The question here is at which biaxial strain in the (11-20) plane the in-plane stress of VMoC (P3m1) reaches -3.27 GPa, within 0.60 GPa. We'll answer it with r2SCAN calculations in VASP. We can only run it at -1, -0.5, +0.5 and +1 %, so those are the settings to pick from.

Our first run is at -1 %, and it comes out at -5.98 GPa. We know that more stretching needs more tensile stress. With the current value too low, the sensible next step is +0.5 %, and that gives 2.84 GPa.

A linear estimate based on the last two runs says about -0.54 %. The nearest setting we have is -0.5 %, giving -2.92 GPa. This result meets the target within the tolerance, and with three runs made, we're finished.